We determine the share of Ge replaced by W at which the lattice parameter a of GeO2 (rutile) reaches 4.58 Å within 0.02 Å, using PBEsol calculations in ABINIT. Runs are available at 0, 25, 50, 75 and 100 % and at no intermediate values.

Starting from 25 %, the result is 4.48 Å.

Below target after one run, the search continues at 0 %, with a result of 4.42 Å.

Next comes 75 %, the setting closest to the linear estimate of about 67 %. It gives 4.64 Å.

Linear estimation from the last two points suggests about 55 %, so 50 % is run next, yielding 4.58 Å.

This lies within the tolerance of the target, so the search ends after four runs.